# Finding the strain along [111] under uniaxial stress that gives GaP (zinc blende) the minimum optical phonon frequency we want

Our goal here is a minimum optical phonon frequency of 369.03 cm⁻¹ for GaP (zinc blende), within 0.50 cm⁻¹. We vary the strain along [111] under uniaxial stress and calculate each setting with LDA in CP2K. The settings we can actually compute are -2, -1, +1 and +2 %, and that is the full list.

We begin with −2 %, which gives 370.63 cm⁻¹. Starting at an end of the range, we get a value that is too high. That leaves one direction to search in. +1 % comes next and gives 362.20 cm⁻¹.

We take a linear estimate through the last two runs: about −1.4 %. The nearest available setting, −1 %, gives 369.26 cm⁻¹. Close enough: the result sits within the tolerance, so the search ends here.